**Biaxial strain in the (110) plane required for a target in-plane stress in CdTe (zinc blende)**

To find the biaxial strain in the (110) plane giving CdTe (zinc blende) an in-plane stress of −0.7 GPa (tolerance 0.1 GPa), a series of PBEsol calculations was run in VASP. Settings other than -1, -0.5, +0.5 and +1 % cannot be run.

At +1 %, the calculated value is 0.7 GPa. Given that the present value is too high and that more stretching needs more tensile stress, the appropriate next setting is +0.5 %. It gives 0.3 GPa. The change was in the right direction but too small. A run further on, at −0.5 %, yields −0.3 GPa. A straight line through the last two runs reaches the target at about −1.17 %. The nearest available setting is −1 %, which gives −0.7 GPa. The deviation from the target is within the tolerance, which ends the search.